At which pressure does the minimum direct gap of AlB3PN3 (Imm2) come to 1.82 eV? We accept results within 0.01 eV. The calculations use GFN1-xTB in tblite 0.8.0. The runs are limited to 0, 1.5, 3, 4.5 and 6 GPa.

At 0 GPa, the first run gives 1.77 eV. The search started at one end of the range, and the result was too low. That leaves only the settings on one side. I chose 1.5 GPa for the next run. The result was 1.82 eV. This is within the tolerance of the target, so the search ends.